This page follows a search among 13 crystals that contain zinc for a band gap of 2.122 eV, within 0.080 eV. Each candidate gets its own PBE calculation in GPAW.

The following table gives the formation energy of the candidates, taken from earlier calculations.

```
candidate,structure,formation energy (eV/atom)
Zn3Ge3Sb4F4,Imm2,-0.65
ZnSn5Se5S,Pm,-0.43
ZnPd,CsCl type,-0.54
Zn2Al5,C2/m,0.02
MgZn6CdO8,Imm2,-1.48
Zn2Cd5HgSe8,P3m1,-0.58
ZnBeSe2,P3m1,-0.71
Ta3ZnMo3Ge,R3,-0.10
ZnSnO3,Ibam,-1.33
Zn6Te2SeS3,P31m,-0.63
Ba5Sr3Zn4S12,Pm,-1.68
Zn3SnTe4,P4/mmm,-0.17
MgZn2Te3,I-4m2,-0.59
```

The choice of candidates follows earlier results for crystals that contain zinc, in which those with a higher formation energy mostly show a smaller band gap. For Zn2Cd5HgSe8, the first candidate, we get 0.199 eV. Since the value is too low, we try MgZn6CdO8, which has a lower formation energy (−1.48 eV/atom). It gives 0.870 eV. We need a higher result, so we take Ba5Sr3Zn4S12, with a lower formation energy of −1.68 eV/atom. The calculation gives 2.185 eV. This is the crystal we look for, and no further candidates are needed.